# Determination of the biaxial strain in the (100) plane that gives BaMn2As2 (I4/mmm) a prescribed density

This entry determines the biaxial strain in the (100) plane at which BaMn2As2 (I4/mmm) attains a density of 6.313 g/cm³, within a tolerance of 0.020 g/cm³. The calculations use MACE-MPA-0 and were run in MACE. Calculations can be performed only at the following settings: -2, -1, 0, +1 and +2 %.

The first run, at 0 %, gives 6.440 g/cm³. At this stage the result is too high. It is known that stretching a crystal usually lowers its density, and the search therefore moves to +1 %, where the value is 6.352 g/cm³. The direction was right, the distance too small. A run at +2 %, beyond the last setting, gives 6.263 g/cm³. For the neighbouring settings +1 % and +2 %, the results lie on either side of the target of 6.313 g/cm³. Neither is close enough to it. A linear estimate puts the target at about +1.4 %, and the closest of the available settings is +1 %, which gives 6.352 g/cm³.